For BaPb3 (R-3m), the share of Pb replaced by Ge is changed until the density is 6.98 g/cm³, within 0.08 g/cm³. All runs are done with r2SCAN in VASP. Only the values 0, 22.2, 66.7, 77.8 and 100 % can be sampled in the calculations.

At 22.2 %, the first run gives 8.54 g/cm³.

The result is above the target. A single run cannot show the direction, so the next run is at 66.7 %. It gives 7.13 g/cm³.

Not far enough yet. Continuing in the same direction, the run at 100 % gives 5.81 g/cm³.

The results at 66.7 % and 100 % bracket the target. A run at 77.8 %, between them, gives 6.71 g/cm³.

The search stops here with no result within the tolerance. The neighbouring settings 66.7 % and 77.8 % bracket the target of 6.98 g/cm³. The closer one is 66.7 %, at 7.13 g/cm³. A linear estimate between them puts the target at about 71 %.